This search looks for the biaxial strain in its plane that brings the band gap of Sn3PbSe2S2 (single layer) to 1.156 eV. A deviation of up to 0.010 eV is accepted. All runs use PBEsol in GPAW. Runs were possible only at the settings 0, +1.5, +3 and +4.5 %.

We begin at 0 %. The result is 1.046 eV. Since the first setting lies at one end of the range, a result that is too low leaves only one side open. The search moves to +1.5 %. This run gives 1.156 eV. This is close enough to the target value of 1.156 eV. The search therefore ends.